**Selecting among crystals of space group Pm by maximum zone-centre phonon frequency without LO shift**

To find which of 15 crystals of space group Pm has a maximum zone-centre phonon frequency without LO shift of 571.82 cm⁻¹ within 20.00 cm⁻¹, candidates are calculated singly with MACE-MPA-0 in MACE 0.3.16. Earlier calculations give the mean nearest-neighbour distance for every candidate, as listed below.

```json
[
  {"candidate": "GaB2AsN4", "mean nearest-neighbour distance (Å)": 1.679},
  {"candidate": "LuYSc2O6", "mean nearest-neighbour distance (Å)": 2.101},
  {"candidate": "Nb3Ni4WSi4", "mean nearest-neighbour distance (Å)": 2.405},
  {"candidate": "ZrHfTi2Si4", "mean nearest-neighbour distance (Å)": 2.522},
  {"candidate": "GeSn5N8", "mean nearest-neighbour distance (Å)": 1.991},
  {"candidate": "NiPdRu2Si4", "mean nearest-neighbour distance (Å)": 2.399},
  {"candidate": "Ge6SnPb", "mean nearest-neighbour distance (Å)": 2.532},
  {"candidate": "NiPd2RuSi4", "mean nearest-neighbour distance (Å)": 2.390},
  {"candidate": "Sc4GaIn3N8", "mean nearest-neighbour distance (Å)": 2.243},
  {"candidate": "MgZn3Se4", "mean nearest-neighbour distance (Å)": 2.500},
  {"candidate": "CoPd3Si2Ge2", "mean nearest-neighbour distance (Å)": 2.405},
  {"candidate": "Al4Ga4Sb3As5", "mean nearest-neighbour distance (Å)": 2.516},
  {"candidate": "MgZn2CuO4", "mean nearest-neighbour distance (Å)": 1.981},
  {"candidate": "Al2Co3Ni2Cu3", "mean nearest-neighbour distance (Å)": 2.473},
  {"candidate": "WGeO5", "mean nearest-neighbour distance (Å)": 1.887}
]
```

The choice among crystals of space group Pm is guided by earlier results. Within crystals of space group Pm, a larger mean nearest-neighbour distance mostly comes with a lower maximum zone-centre phonon frequency without LO shift.

The first candidate is Nb3Ni4WSi4, with a maximum zone-centre phonon frequency without LO shift of 386.03 cm⁻¹. This is too low, so a crystal with a smaller mean nearest-neighbour distance is next: LuYSc2O6, at 2.101 Å. It gives 573.02 cm⁻¹. LuYSc2O6 meets the target with 573.02 cm⁻¹, after two runs.